Value of the biaxial strain in the (001) plane for a chosen band gap in LuV4AgO12 (P-1)

The task is to find the biaxial strain in the (001) plane at which LuV4AgO12 (P-1) has a band gap of 1.618 eV, within 0.008 eV, using r2SCAN+D3(BJ) in the unnamed plane-wave code. Structural relaxation preceded these calculations and used PBEsol. Calculations are available only at the following settings: -1, -0.5, 0, +0.5 and +1 %.

The search begins at 0 %, with a result of 1.579 eV.

The value is too low. With only one run the direction is unknown, so a second run follows at +0.5 %, giving 1.619 eV. The value falls inside the tolerance around the target, 1.618 eV, and the search ends.